**Searching among crystals that contain oxygen for a wanted maximum zone-centre phonon frequency without LO shift**

Which of 11 crystals that contain oxygen has a maximum zone-centre phonon frequency without LO shift of 766 cm⁻¹, within 10 cm⁻¹? We calculate the maximum zone-centre phonon frequency without LO shift one candidate at a time with SevenNet-l3i5+D3(BJ) in SevenNet.

From earlier calculations, the mean nearest-neighbour distance of each candidate is already known:

| candidate | structure | mean nearest-neighbour distance (Å) |
|---|---|---|
| LaScAl2O6 | I-42m | 1.9768 |
| LaScTa2O8 | P2 | 1.9857 |
| Sr4Sb2O | I4/mmm | 2.8187 |
| Ca2ZrTiO6 | Amm2 | 1.9987 |
| ScInO3 | R-3 | 2.0845 |
| LaLuNb2O8 | I-4 | 1.9776 |
| SiGeSn2O8 | Cmmm | 1.8690 |
| MgTiO3 | P4mm | 1.8849 |
| ZnInTlO4 | R3m | 2.0989 |
| ZnSnO2 | P2_1/m | 2.0952 |
| KLiTa2O6 | R3 | 2.0226 |

For crystals that contain oxygen, earlier results show that the maximum zone-centre phonon frequency without LO shift is mostly lower where the mean nearest-neighbour distance is larger. We let this guide the search.

Candidate one: ScInO3. Result: 609 cm⁻¹.

The result is below the target, which points to a crystal with a smaller mean nearest-neighbour distance. For SiGeSn2O8, with a mean nearest-neighbour distance of 1.8690 Å, the value obtained is 792 cm⁻¹.

A linear estimate based on the last two results gives a mean nearest-neighbour distance of about 1.8996 Å. The closest remaining candidate, MgTiO3 with 1.8849 Å, gives 821 cm⁻¹.

Contrary to the rule of thumb, MgTiO3 takes us further from the target. The mean nearest-neighbour distance is clearly not the only factor, and we continue. Since the result exceeds the target, the next candidate is chosen with a larger mean nearest-neighbour distance. This is LaLuNb2O8, with a mean nearest-neighbour distance of 1.9776 Å, and its calculation yields 773 cm⁻¹.

The result is close enough to 766 cm⁻¹, so we have found the crystal we were after.